The aim is to identify which of 9 crystals that contain lead has a mean nearest-neighbour distance of 2.0400 Å, to within 0.0400 Å. The mean nearest-neighbour distance is calculated with PET-OMat-S in UPET, one candidate at a time.

Each candidate is listed below together with its mean atomic mass, which is already known.

<table>
<tr><th>candidate</th><th>mean atomic mass (u)</th></tr>
<tr><td>Pb3SeS2 (I4/mmm)</td><td>127.45</td></tr>
<tr><td>Zn2Pb3Se2S3 (R3m)</td><td>100.65</td></tr>
<tr><td>Rh4PbAs (R-3m)</td><td>115.63</td></tr>
<tr><td>CdPbS2 (P3m1)</td><td>95.93</td></tr>
<tr><td>SiGe3Pb4C8 (I-4m2)</td><td>73.18</td></tr>
<tr><td>VSnPbC (P3m1)</td><td>97.22</td></tr>
<tr><td>PtPb2 (I4/mcm)</td><td>203.16</td></tr>
<tr><td>SnPbSeS (Amm2)</td><td>109.24</td></tr>
<tr><td>SiGe3PbC5 (R3m)</td><td>51.32</td></tr>
</table>

Earlier results for crystals that contain lead show that those with a higher mean atomic mass mostly also have a larger mean nearest-neighbour distance. This tendency guides the choice of candidates here. The search begins with SiGe3PbC5, for which the calculation gives 1.9850 Å. To raise the result, a candidate with a higher mean atomic mass is selected, namely SiGe3Pb4C8 (73.18 u). It yields 2.0614 Å. The deviation from the target lies within the tolerance. This crystal is accordingly the one sought, found after two runs.